Calculations with PBE in VASP, made for one candidate at a time, are used to identify which of 12 films that contain titanium has a density of states near the Fermi level of 1.25 states/eV per atom, within 0.06 states/eV per atom. Earlier calculations give the mean nearest-neighbour distance of each candidate, as listed below.

| candidate | crystal structure | film | mean nearest-neighbour distance (Å) |
|---|---|---|---|
| TiAl3(100) | – | 10 Å, Al at the surface | 2.7217 |
| TiMo4(010) | Fmmm | 6.8 Å | 2.6895 |
| TiNiSi(010) | Pnma | 5.5 Å | 2.3818 |
| TiCuGe(100) | Cmcm | 7.5 Å | 2.5046 |
| ZrTi5N6(100) | C2/m | 6.5 Å | 2.1005 |
| Zr2TiN3(001) | I4/mmm | 13.5 Å | 2.1758 |
| Ti2Pd3(001) | Cmcm | 9.3 Å | 2.5962 |
| Ti3Sn(0001) | P6_3/mmc | 4.8 Å | 2.7612 |
| TiVW2N2(100) | Imm2 | 8.4 Å | 2.0584 |
| TiMoN(100) | I-4m2 | 4.2 Å | 2.0349 |
| TiTa3(010) | Cmmm | 9.3 Å | 2.7625 |
| HfTiN2(110) | P4/mmm | 6.6 Å | 2.1384 |

For films that contain titanium, earlier results indicate that the density of states near the Fermi level is mostly higher where the mean nearest-neighbour distance is larger. This trend guides the choice.

Calculation begins with Ti2Pd3(001), which gives 0.98 states/eV per atom. Too low a result leads to Ti3Sn(0001), a candidate with a larger mean nearest-neighbour distance (2.7612 Å). The calculation gives 2.05 states/eV per atom. A linear estimate puts the target at a mean nearest-neighbour distance of about 2.6378 Å. Of the remaining crystals, TiMo4(010) is nearest, at 2.6895 Å, and it yields 1.21 states/eV per atom. This crystal is therefore the one sought, and the search ends.